**Finding the share of Sr replaced by Ba that gives SrF2 (fluorite) the wanted volume per atom**

Goal: find the share of Sr replaced by Ba at which SrF2 (fluorite) has a volume per atom of 18.6 Å³, give or take 0.2 Å³. Method: PET-OMAD-S in UPET 0.3.1. For this check, the available settings are 0, 25, 50, 75 and 100 %, so the answer has to come from one of those.

The first calculation, at 25 %, gives 16.8 Å³. Below target. To see which way to go, the next run is at 75 %, with 18.5 Å³. Good enough. The search ends here, after two runs in total.